Adjusting biaxial strain in the (100) plane to reach a specified volume per atom in Pb2SeS (P4/mmm)

Which biaxial strain in the (100) plane gives Pb2SeS (P4/mmm) a volume per atom of 29.06 Å³, to within 0.04 Å³? This is determined by calculations with SevenNet-0 in SevenNet. Calculations are limited to -0.75, 0, +0.75 and +1.5 %.

At 0 %, the result is 28.57 Å³. The search moves to +0.75 %, because the value is too low and stretching a crystal usually gives it more volume. At +0.75 % the result is 28.81 Å³. A linear estimate from the last two runs puts the target near +1.53 %. The next run is at +1.5 %, the closest setting available, and gives 29.05 Å³. This matches the target within tolerance. Three runs in total.